Tuning the mean nearest-neighbour distance of In2AsP (P-4m2) through the share of In replaced by Al

The question for In2AsP (P-4m2) is this: at which share of In replaced by Al does its mean nearest-neighbour distance come to 2.4222 Å, within 0.0070 Å? Calculations with PBEsol in VASP will tell us. The calculations, however, can be carried out only at 0, 25, 50, 75 and 100 %, so any answer has to come from among these settings.

We begin at 50 %, where the calculation yields 2.4435 Å. This is too high, and a single run does not tell us which way to move, so we make a second run at 25 %. It gives 2.4692 Å. The straight line through the two most recent runs crosses the target at about 71 %. Taking the closest available setting, 75 %, we find 2.4180 Å. Since this is within the tolerance of the target, the search ends at this point.